Setting the band gap of HfSeS (P3m1) by varying the number of layers

The task is to find the number of layers at which HfSeS (P3m1) has a band gap of 1.465 eV, to within 0.010 eV. Each run uses HSE06@PBE in GPAW. The crystal structures had been relaxed with PBE+D3(BJ) before these calculations. Runs can only be done at 1, 2, 3 and 4 layers. Nothing in between is available.

Starting at 4 layers, the calculation returns 1.355 eV.
Run 1 was at an end of the available range. The value was too low. The search continues on the one remaining side. Setting 2 layers gives 1.470 eV.
The target of 1.465 eV is met within the tolerance, and the search finishes after two runs.